Which of the 13 crystals that contain selenium has a density of 6.59 g/cm³, to within 0.10 g/cm³? Calculations with r2SCAN in VASP answer this, taking one candidate at a time.

Values of mean atomic mass, already known for all candidates, are as follows.

```
candidate    structure  mean atomic mass (u)
TaNbSe8           P422                  90.6
In2CdSe4           I-4                  94.0
Sn2Pb3Te4Se        R3m                 144.8
Ge2SnTe2Se          Cm                  99.7
LiHSe           Pmc2_1                  29.0
Mg2PbTe2Se        Imm2                  98.3
ZnWSe4            Pnc2                  94.2
Pb4TeSe2S       I4/mmm                 143.3
Al2GaAg3Se6         C2                  76.8
Pb6Te2Se3S          Cm                 147.3
HgSnSe2           R-3m                 119.3
KHf2BiSe6       P4/mmm                 107.9
LaAuSe2           Pnnm                 123.5
```

In earlier results for crystals that contain selenium, the density mostly rises with the mean atomic mass: a higher mean atomic mass goes with a higher density. The candidates are chosen accordingly. The first run, on Pb6Te2Se3S, yields 7.60 g/cm³. The result exceeds the target. The next candidate has a lower mean atomic mass: LaAuSe2 (123.5 u), giving 7.14 g/cm³. A straight line through the last two results puts the target at a mean atomic mass of about 95.0 u. Of the crystals left, ZnWSe4 comes nearest, with 94.2 u, and gives 7.20 g/cm³. The result for ZnWSe4 runs counter to the expected trend and moves away from the target, which shows that more than the mean atomic mass is involved. Further candidates are calculated. Since the value lies above the target, Al2GaAg3Se6 is chosen for its lower mean atomic mass of 76.8 u. It yields 5.18 g/cm³. A linear estimate gives about 88.9 u for the mean atomic mass required. Among the candidates not yet calculated, TaNbSe8 is closest at 90.6 u. Its result is 6.56 g/cm³. This crystal is the one sought, and the search ends after five runs.